This entry seeks the pressure at which NiPt (P4/mmm) has a mean nearest-neighbour distance of 2.61 Å. A deviation of 0.01 Å is accepted. The runs use SevenNet-0 in SevenNet. Each run must use one of the settings 0, 4, 8 and 16 GPa.

Starting at 0 GPa gives a value of 2.64 Å. The value so far is too high. It is known that pressure usually brings the atoms closer together. The next setting is chosen on the side this points to. That setting is 4 GPa. It gives 2.63 Å. More of the same change is needed. At 16 GPa the value is 2.59 Å. The last two runs define a straight line. It meets the target at about 10.0 GPa. At 8 GPa, the nearest setting, the value is 2.61 Å. The result matches the target of 2.61 Å within the tolerance. The search stops after four runs.

The table below lists all runs in the order in which they were made.

```json
[
  {"pressure (GPa)": 0, "mean nearest-neighbour distance (Å)": 2.64},
  {"pressure (GPa)": 4, "mean nearest-neighbour distance (Å)": 2.63},
  {"pressure (GPa)": 16, "mean nearest-neighbour distance (Å)": 2.59},
  {"pressure (GPa)": 8, "mean nearest-neighbour distance (Å)": 2.61}
]
```